# Dependence of the mean nearest-neighbour distance of Ce2GaSb4As (I4mm) on biaxial strain in the (001) plane

The biaxial strain in the (001) plane is sought at which Ce2GaSb4As (I4mm) has a mean nearest-neighbour distance of 3.1460 Å, with a tolerance of 0.0080 Å. Calculations with PET-OMat-S in UPET 0.3.1 decide the question. The set of permitted settings is restricted to -3.6, -2.4, -1.2 and 0 %.

The first run, at 0 %, gives 3.1604 Å. The current result is too high, and stretching a crystal usually moves its atoms apart. The search therefore moves to -2.4 %. Result: 3.0841 Å.

The target lies between the results at -2.4 % and 0 %, so the next run is at -1.2 %, between the two. It gives 3.1220 Å. None of the available settings gives a result within the tolerance of the target value. The results for -1.2 % and 0 %, which are neighbours, enclose 3.1460 Å. The closer one belongs to 0 % and amounts to 3.1604 Å. Linear interpolation places the target at about -0.5 %.